The following runs, performed with PBEsol in GPAW, seek the thickness of a film with (10-10) faces that brings the mean nearest-neighbour distance of SiC (NiAs type) to 1.986 Å, with a tolerance of 0.001 Å. Calculations are available only at the following settings: 5, 7.4, 9.9 and 12.4 Å.

The first run, at 12.4 Å, gives 2.000 Å.

At the extreme setting used first, the value was too high. This leaves only the settings on one side to be tried. The run at 7.4 Å gives 1.986 Å.

With this result inside the tolerance, the search is complete after two runs.